We screen 13 gallium vacancies for a defect formation energy of 4.3 eV, with a tolerance of 0.2 eV. Each calculation uses PET-OMat-S in UPET and treats a single candidate. Earlier calculations give the outward shift of the neighbours of each candidate, as listed below.

| candidate | crystal structure | defect | mean outward shift of neighbours (Å) |
|---|---|---|---|
| GaInN2 | R3m | Ga vacancy, cell of 27 atoms | 0.3 |
| GaTe | – | Ga vacancy (site 3 of 3), sheet, cell of 35 atoms | -0.2 |
| AlGa3Sb2As2 | Pmm2 | Ga vacancy (site 2 of 4), cell of 31 atoms | -0.3 |
| GaGeTe | – | Ga vacancy, sheet, cell of 23 atoms | -0.2 |
| GaN | wurtzite | Ga vacancy, +4.5% biaxial strain in the (0001) plane, cell of 35 atoms | 0.3 |
| Ga2PN | P3m1 | Ga vacancy (next to 4 N), cell of 31 atoms | 0.3 |
| Ga3InSb2As2 | Pmm2 | Ga vacancy (site 1 of 2), cell of 31 atoms | -0.3 |
| Al3GaAs2P2 | Pm | Ga vacancy, cell of 31 atoms | -0.1 |
| Sc2GaN3 | P3m1 | Ga vacancy (site 1 of 2), cell of 35 atoms | 0.5 |
| Ga4SbAs3 | P3m1 | Ga vacancy (site 4 of 4), cell of 31 atoms | -0.3 |
| Ga6Sb2As3P | P3m1 | Ga vacancy (site 2 of 6), cell of 35 atoms | -0.4 |
| Ga3Sb2P | P3m1 | Ga vacancy (next to 4 Sb), cell of 23 atoms | -0.3 |
| AlGa6InN8 | P-42m | Ga vacancy (site 1 of 3), cell of 31 atoms | 0.3 |

Among gallium vacancies, those with a larger outward shift of the neighbours mostly have a higher defect formation energy, according to earlier results. The search uses this trend.

Our first candidate, the Ga vacancy in Sc2GaN3, yields 6.1 eV. This exceeds the target. The next candidate has a smaller outward shift of the neighbours. We choose the Ga vacancy in GaInN2, with 0.3 Å, which yields 6.6 eV. Contrary to the trend, the Ga vacancy in GaInN2 takes us further from the target. This shows that the outward shift of the neighbours does not decide everything. We continue. Since the value is above the target, we try the Ga vacancy in Al3GaAs2P2, with a smaller outward shift of the neighbours of -0.1 Å. This gives 4.4 eV. This lies within the tolerance, so this crystal is the one looked for.